The ionisation energy of films that contain gallium: looking for a match

Using PBEsol in Quantum ESPRESSO, we calculate the ionisation energy of 10 films that contain gallium, one at a time, until we find one at 6.53 eV within 0.09 eV.

From earlier calculations, we already know the band gap of each candidate. The table below lists these values.

```
candidate          crystal structure                     film  band gap (eV)
Al2GaP3(010)                    Imm2                   17.4 Å          1.036
Ga3InO6(100)                       –  12 Å, In at the surface          2.139
GaAl3N4(010)                      Cm                    6.3 Å          2.538
GaAgO2(11-20)                   P3m1                    9.4 Å          0.291
Ga3SbAsP(010)                     Cm                    4.1 Å          1.409
Sc2GaInN4(110)                P4/mmm                    4.5 Å          0.249
AlGaO3(100)                     C2/m                    5.9 Å          3.209
GaInBi2(11-20)                  P3m1                    6.9 Å          0.244
Al2GaN3(010)                    Imm2                   14.1 Å          2.285
AlGa3In2N6(10-10)               P31m                    9.9 Å          1.219
```

Among films that contain gallium, a larger band gap usually goes with a higher ionisation energy, according to earlier results. This helps us decide which candidate to try next.

First up is GaInBi2(11-20). Its ionisation energy is 4.48 eV. We are too low, which points to a crystal with a larger band gap. With 2.538 eV, GaAl3N4(010) fits, and it gives 5.91 eV. That is too low, so next we take a crystal with a larger band gap: AlGaO3(100), whose band gap is 3.209 eV. It gives 7.23 eV. After three runs, we have to stop here. The results and the search rule point to a band gap somewhere from 2.538 eV to 3.209 eV, and no candidate we have not yet tried lies in that window. The nearest we came was GaAl3N4(010)'s value of 5.91 eV.